# Strain along [0001] under uniaxial stress and the volume per atom of MgZnO2 (P3m1)

The aim is to find the strain along [0001] under uniaxial stress at which the volume per atom of MgZnO2 (P3m1) reaches 11.85 Å³, within 0.01 Å³. This is determined by calculations with PBEsol in Quantum ESPRESSO 7.5. Results may be obtained at -2, -1, 0, +1 and +2 %, but not at intermediate or other settings.

The first run, at 0 %, gives 11.83 Å³. At this stage the result was too low. It is known that stretching a crystal usually gives it more volume. Accordingly, the search moved to +1 %, where the calculated value was 11.88 Å³. The target value, 11.85 Å³, falls between the results for 0 % and +1 %, which are neighbouring settings. Neither result lies within the tolerance, and the search therefore found no suitable setting. The setting 0 % comes closest, with 11.83 Å³, and a linear estimate places the target near +0.4 %.